For Cs2SrV4O12 (P4/mmm), we look for the strain along [001] under uniaxial stress at which the effective hole mass equals 2.463 mₑ within 0.030 mₑ. Each run uses r2SCAN in VASP. We can run the calculation only at -3, -1.5, 0 and +1.5 %.

The search opens with a run at 0 %. It yields 2.829 mₑ.

The value exceeds the target, and one point alone gives no direction. We therefore run at +1.5 % and find 3.036 mₑ.

A straight line through the two latest runs meets the target near -2.7 %. The closest setting on offer is -3 %. It returns 2.472 mₑ.

Here the result reaches the target of 2.463 mₑ within the tolerance, and the search ends.